The question here is which of 11 crystals that contain magnesium has a band gap of 2.61 eV, within 0.30 eV. The band gap is calculated with PBE in Elk, one candidate at a time. The crystal structures were relaxed beforehand with a different method, LDA. Before the search, we already know the mean atomic mass of each candidate, as listed below.

| candidate | mean atomic mass (u) |
|---|---|
| MgTe (zinc blende) | 76.0 |
| NaMgP (P6_3mc) | 26.1 |
| BaMg2Bi2 (P-3m1) | 120.8 |
| MgF2 (rutile) | 20.8 |
| MgO (zinc blende) | 20.2 |
| MgH2 (rutile) | 8.8 |
| MgIn3 (Cu3Au type) | 92.2 |
| MgF2 (Pa-3) | 20.8 |
| MgHgSe2 (P-4m2) | 95.7 |
| MgO (rock salt) | 20.2 |
| Na2MgCd (P6_3/mmc) | 45.7 |

For crystals that contain magnesium, earlier results suggest that a higher mean atomic mass usually comes with a smaller band gap, and the search follows this. We start with BaMg2Bi2. Its band gap is 0.73 eV. Since the value falls short of the target, MgHgSe2 was taken next because of its lower mean atomic mass of 95.7 u. The result is 0.72 eV. The result for MgHgSe2 moved away from the target, against the rule of thumb, so the mean atomic mass is not all that counts. The search continues. Since the value falls short of the target, MgTe was taken next because of its lower mean atomic mass of 76.0 u. The result is 2.58 eV. This crystal is the one the search was for. It took three runs to find it.